We look for the share of As replaced by P that brings the Debye temperature of NbAs2 (C2/m) to 569 K, allowing a deviation of 9 K. Each run uses PBEsol in VASP. Keep in mind that the crystal can be computed at 0, 25, 50, 75 and 100 % only.

We start at 50 %. The result is 512 K. Since the result is too low and one point alone does not give a direction, a second run follows at 0 %. The result is 452 K.

The linear estimate from the last two runs is about 98 %. The closest setting we can use is 100 %, and there the result is 591 K. From a straight line through the two latest points, the target should be near 84 %. At 75 %, the nearest possible setting, we get 546 K. The settings 75 % and 100 % are neighbours, and the target of 569 K lies between their results, but neither result is within the tolerance. The closer of the two is 100 %, with 591 K. A straight line between the two results reaches the target at about 88 %.